## Biaxial strain in the (001) plane and the band gap of TeH2O3 (P1)

HSE06@PBE calculations in GPAW 26.7.0 locate the biaxial strain in the (001) plane that gives TeH2O3 (P1) a band gap of 4.74 eV, within 0.01 eV. Before these runs, r2SCAN+D3(BJ) relaxes each crystal structure. The setup permits calculations at -3.6, -2.4, -1.2 and 0 % and at no other settings.

A first calculation at 0 % returns 4.79 eV. The search opens at the extreme end of the range, and the result there is too high. That leaves settings on one side only. We run −2.4 % next and obtain 4.74 eV. The target is met at −2.4 %, where the value is 4.74 eV. The search uses two runs.